At which pressure does the density of Sn4TeSeS2 (Pm) reach 6.675 g/cm³, within 0.040 g/cm³? Calculations with PET-OMAD-S in UPET answer this. Calculations are available only at 0, 1.5, 3 and 6 GPa.

The search starts at 0 GPa, which gives 5.901 g/cm³.

1.5 GPa comes next and gives 6.141 g/cm³. It was chosen because the value so far is too low and pressure raises the density.

By a straight line through the last two points the target lies at about 4.8 GPa. The run at 6 GPa, nearest to it, gives 6.680 g/cm³.

This meets the target of 6.675 g/cm³ within the tolerance after three runs.